### Finding the pressure at which CsPbI2Br (P4/mmm) reaches the wanted mean nearest-neighbour distance

At what pressure does the mean nearest-neighbour distance of CsPbI2Br (P4/mmm) come to 3.2872 Å, within 0.0080 Å? The runs below, done with PBEsol in VASP, answer this. Keep in mind that we can run it at 0, 1, 2 and 4 GPa, and at no other setting.

The first setting tried was 1 GPa, and it gave 3.2306 Å. Up to now the value is too low. It is known that pressure usually brings the atoms closer together. Following that, the search moves on to 0 GPa, where the result is 3.2820 Å. This result is close enough to 3.2872 Å, so no further runs are needed. The search took two runs in total.